## Selecting from crystals that contain niobium by density of states near the Fermi level

Among 13 crystals that contain niobium, one with a density of states near the Fermi level of 0.43 states/eV per atom, within 0.02 states/eV per atom, is sought. Candidates are calculated one at a time with r2SCAN in VASP 6.6.1. The mean atomic mass of each candidate is already known:

| candidate | structure | mean atomic mass (u) |
|---|---|---|
| HfTaNbN3 | Amm2 | 82.39 |
| Ti3NbSi2Ge2 | Pmm2 | 54.74 |
| NbMo | Cmm2 | 94.43 |
| Ti5NbC2N2 | C2 | 38.43 |
| TiNbC2 | P4/mmm | 41.20 |
| TiNbAl6 | Cmmm | 37.83 |
| Ta7Nb | Im-3m | 169.94 |
| Ta2NbW5 | I4/mmm | 171.75 |
| Nb3W2Mo2 | Fmm2 | 119.76 |
| Hf2Nb2CN3 | R-3m | 74.60 |
| LiNb2AlO6 | Pmm2 | 31.57 |
| Nb2Cd3P4 | P-43m | 71.88 |
| Nb3Al2Mo3 | Pmm2 | 77.57 |

Earlier results for crystals that contain niobium show that those with a higher mean atomic mass mostly have a higher density of states near the Fermi level. This guides the choice.

Calculated first, Hf2Nb2CN3 gives 0.33 states/eV per atom. That is too low, so a crystal with a higher mean atomic mass comes next: NbMo, with 94.43 u. It gives 0.65 states/eV per atom. Through the last two results, a straight line meets the target near a mean atomic mass of 80.80 u. HfTaNbN3, with 82.39 u, is closest of those left and gives 0.42 states/eV per atom. This is the crystal that was looked for, and the search ends.